One candidate at a time, the defect formation energy of 12 point defects in crystals that contain germanium is calculated with LDA in CP2K 2026.2 until one comes to 1.67 eV, within 0.20 eV.

The table lists the maximum shift of a host atom of every candidate, taken from earlier calculations.

| candidate | crystal structure | defect | max. shift of a host atom (Å) |
|---|---|---|---|
| Si2GeSnC2 | Cm | Sn-on-Ge antisite, cell of 36 atoms | 0.127 |
| Si2Ge | P3m1 | Si-on-Ge antisite (site 2 of 4), cell of 36 atoms | 0.034 |
| Si5Ge3SnC3 | Cm | Ge vacancy (site 2 of 3), cell of 23 atoms | 1.790 |
| Ge2SbAsTe5 | P3m1 | As-on-Ge antisite (site 2 of 2), cell of 36 atoms | 0.066 |
| Si3Ge4Sn | P3m1 | F interstitial, cell of 33 atoms | 0.043 |
| Si4Ge5Sn | R3m | Ge vacancy (site 4 of 5), cell of 29 atoms | 2.076 |
| GeBiSb3Te7 | P3m1 | Sb vacancy (site 2 of 3), cell of 35 atoms | 0.172 |
| GeBiSbTe4 | R3m | Bi vacancy, cell of 27 atoms | 0.266 |
| GaGe3BiTe6 | R3m | Cu interstitial, cell of 34 atoms | 0.117 |
| ScGe2SbTe5 | P3m1 | Sc-on-Sb antisite, cell of 36 atoms | 0.236 |
| GeSnO2 | P4/nmm | Ge vacancy, cell of 31 atoms | 0.239 |
| Ti4AlGeC2 | P-6m2 | Al-on-Ge antisite, −1.2% biaxial strain in the (0001) plane, cell of 32 atoms | 0.030 |

The choice follows a trend seen in earlier results for point defects in crystals that contain germanium: where the maximum shift of a host atom is larger, the defect formation energy is mostly higher.

Starting with the As-on-Ge antisite in Ge2SbAsTe5 gives a defect formation energy of 0.59 eV.

This is too low, so the next candidate has a larger maximum shift of a host atom: the Bi vacancy in GeBiSbTe4, with 0.266 Å. It gives 1.80 eV.

It matches the target of 1.67 eV. Search complete after two runs.